We want to find, among 9 crystals of space group P6_3/mmc, one with a density of 2.8 g/cm³ (within 0.3 g/cm³). Each candidate is calculated in turn using LDA in SIESTA.

Here is the mean atomic mass of every candidate, which is already available.

| candidate | mean atomic mass (u) |
|---|---|
| Al3Si | 27.3 |
| GeO2 | 34.9 |
| NiSi | 43.4 |
| WSe2 | 113.9 |
| YAgO2 | 57.2 |
| Cr2SbTe2 | 96.2 |
| WS2 | 82.7 |
| WTe2 | 146.3 |
| ZnSe | 72.2 |

To choose the next candidate, it helps that for crystals of space group P6_3/mmc a higher mean atomic mass has mostly gone with a higher density in earlier results.

I started with YAgO2, whose density comes out as 6.0 g/cm³. Too high, so the next choice is Al3Si, whose mean atomic mass is lower at 27.3 u. The result is 3.0 g/cm³. So this is the one, and the search ends after two runs.